Screening crystals of space group P3m1 for a wanted value of effective electron mass

Question: which of these 14 crystals of space group P3m1 reaches an effective electron mass of 3.22 mₑ, within 0.10 mₑ? I answer it by calculating candidates one by one with PBEsol in Quantum ESPRESSO 7.5. For each candidate I already know the band gap from earlier calculations:

| candidate | band gap (eV) |
|---|---|
| RbLiS2 | 1.350 |
| ZrHfGeO6 | 2.168 |
| SiSnC2 | 0.929 |
| Zn3BeS4 | 2.550 |
| BaAlGeH | 0.655 |
| CaZn2O3 | 1.209 |
| CsRbZrF6 | 7.032 |
| CdPbTeSe | 0.464 |
| ZnPb3Se2S2 | 0.798 |
| NaAgB2H8 | 3.390 |
| GaBPN | 0.446 |
| SrAlSiH | 0.417 |
| Si3SnO8 | 3.236 |
| TiSi2GeO8 | 4.493 |

In earlier results for crystals of space group P3m1, the effective electron mass is mostly larger when the band gap is larger. This tells me which candidate to try.

I start with SiSnC2, whose effective electron mass comes out as 0.33 mₑ. Since that falls short, I pick CsRbZrF6, with the larger band gap of 7.032 eV. Its result is 3.18 mₑ. That matches the target of 3.22 mₑ within the tolerance, so I stop here.